The task is to find, among 8 crystals that contain iron, a crystal whose formation energy is 0.2191 eV/atom to within 0.0200 eV/atom. Candidates are computed one by one with PBE in GPAW. We already have the mean atomic mass for all candidates. These values are listed here.

\begin{tabular}{lr}
\hline
candidate & mean atomic mass (u) \\
\hline
Fe3GeS4O (P-6m2) & 42.7 \\
Zn4Fe3Cu (Im-3m) & 61.6 \\
Fe2CoAu (P4/mmm) & 91.9 \\
AlFe2Co4Ge (P4/nmm) & 55.9 \\
Mn2CdFe4Ge (R-3m) & 64.8 \\
ScTaFe4 (P6\_3mc) & 74.9 \\
FeNiO2 (P3m1) & 36.6 \\
TlFe3Te3 (P6\_3/m) & 107.8 \\
\hline
\end{tabular}

Among crystals that contain iron, a higher mean atomic mass has mostly gone together with a higher formation energy in earlier results, and we use this to choose.

1. We calculate Zn4Fe3Cu first and obtain 0.1239 eV/atom.
2. That is too low, so next we take a crystal with a higher mean atomic mass: Mn2CdFe4Ge, whose mean atomic mass is 64.8 u. It gives 0.2193 eV/atom.

Since the result lies within the tolerance, this is the crystal sought and no further candidates need checking.